Among 11 crystals that contain nitrogen, we look for one with a transverse speed of sound of 3.42 km/s, within 0.04 km/s. The transverse speed of sound is calculated with PET-OMat-S using UPET, for one candidate after another. Each candidate's volume per atom has been calculated before, and the values are summarised below.

| candidate | volume per atom (Å³) |
|---|---|
| Zn3TeN4 (Pmn2_1) | 13.00 |
| AlGaSbN (Pmm2) | 18.98 |
| HfTiN (Pm) | 13.98 |
| ZnGeN2 (I-42d) | 11.72 |
| Ta2V3CN4 (Amm2) | 9.72 |
| TaCrN2 (Imm2) | 9.58 |
| YN (rock salt) | 14.74 |
| GaN (rock salt) | 9.77 |
| ScV2IN2 (P-6m2) | 14.19 |
| Zr2Hf2TiN5 (Immm) | 11.51 |
| ZrHf2Si3N8 (P1) | 11.91 |

Earlier results for crystals that contain nitrogen show that those with a larger volume per atom mostly have a lower transverse speed of sound, and this guides the choice of candidates.

We begin with Zr2Hf2TiN5. Its transverse speed of sound comes out as 3.76 km/s. This is above the target. A larger volume per atom should help. Zn3TeN4 has a volume per atom of 13.00 Å³, and its result is 3.42 km/s. Zn3TeN4 meets the target with 3.42 km/s. The search took two runs.